A target elastic constant C33 among crystals of three elements

Among 9 crystals of three elements, we look for one with an elastic constant C33 of 216.55 GPa ± 20.00 GPa. Candidates are calculated one by one with PET-OMAD-S in UPET. The volume per atom of each candidate is known from earlier calculations and listed below.

| candidate | structure | volume per atom (Å³) |
|---|---|---|
| CdPb2Se3 | P-3m1 | 26.24 |
| Li2AlPb | P4/mmm | 18.40 |
| TaSiGe2 | P-4m2 | 22.64 |
| NaAg4Sb2 | R-3m | 21.94 |
| Zr5CN4 | R-3m | 11.97 |
| MgZnSe2 | P6_3mc | 24.24 |
| NbVC2 | P-6 | 10.96 |
| TaNbB2 | P4/mmm | 11.99 |
| TiTaN2 | P-3m1 | 10.10 |

Since earlier results for crystals of three elements mostly pair a larger volume per atom with a lower elastic constant C33, the search is guided by the volume per atom.

1. For NbVC2, the first candidate, the elastic constant C33 is 556.54 GPa.
2. To lower the result, the next crystal has a larger volume per atom: NaAg4Sb2, 21.94 Å³, giving 42.23 GPa.
3. By a straight line through the last two points, the target lies near a volume per atom of 18.22 Å³. Li2AlPb, with 18.40 Å³, comes closest and gives 52.76 GPa.
4. The result is below the target. A smaller volume per atom is needed, so TaNbB2 (11.99 Å³) comes next and gives 525.08 GPa.

After four runs, the search ends without a match. The results so far and the rule that guided the search put the wanted volume per atom between 11.99 Å³ and 18.40 Å³, but no untried candidate falls in that range. The closest result was that of Li2AlPb, at 52.76 GPa.